At which biaxial strain in the (001) plane does the in-plane stress of Hf2P3I3 (Pm) come to -1.56 GPa, within 0.10 GPa? We answer this with PBE+D3(BJ) calculations in GPAW 26.7.0. Calculations are only available at the following settings: -2, -1, +1 and +2 %.

At +1 %, the first run gives 0.62 GPa. So far the result is too high. We know that more stretching needs more tensile stress, and that points the search toward -1 %. The run with -1 % gave -0.73 GPa. A straight line through the last two runs reaches the target at about -2.2 %. The nearest available setting is -2 %, which gives -1.57 GPa. With that, the result is within the tolerance and the search is done.